# Selecting a crystal by its density from among crystals that contain tin

Among 13 crystals that contain tin, one is sought with a density of 5.386 g/cm³, within 0.200 g/cm³. Since each density must be calculated with PBEsol in VASP, the candidates are taken one by one.

The mean atomic mass is already known for each candidate and is listed below.

```
candidate   structure  mean atomic mass (u)
Cd4SnSe5         R-3m                  96.3
Ga4SiSnO10       Amm2                  36.6
InPtSn          P-4m2                 142.9
YSn2             Cmce                 108.8
SrSnO2         P2_1/m                  59.6
NiAg2Sn        P4/nmm                  98.3
Zr2Ge2SnC       I-4m2                  76.4
AgAu4PdSn2        R3m                 154.9
CuAuSn2         P-3m1                 124.5
Si2SnPbC2        P3m1                  67.7
GeSn2C          P-4m2                  80.5
SiSnSe2S2          P1                  61.5
SrTaSi2Sn2       Amm2                  93.7
```

Among crystals that contain tin, a higher mean atomic mass has mostly been found together with a higher density in earlier results. The search makes use of this.

The first candidate is NiAg2Sn, and its density comes out as 10.122 g/cm³.

Since the value lies above the target, SrSnO2 follows, with its lower mean atomic mass of 59.6 u. It yields 4.875 g/cm³.

The last two results indicate, by a linear estimate, a mean atomic mass of roughly 63.4 u. Among those left, SiSnSe2S2 with 61.5 u is nearest, and its result is 3.859 g/cm³.

This departs from the rule of thumb: SiSnSe2S2 lies further from the target. The mean atomic mass is thus not the only factor, and the search proceeds. Since the value lies below the target, GeSn2C follows, with its higher mean atomic mass of 80.5 u. It yields 6.178 g/cm³.

A straight line through the last two results puts the target at a mean atomic mass of about 74.0 u. Of the remaining candidates, Zr2Ge2SnC comes nearest (76.4 u), and it gives 5.458 g/cm³.

The result for Zr2Ge2SnC, 5.458 g/cm³, is close enough to the target, and the search is complete.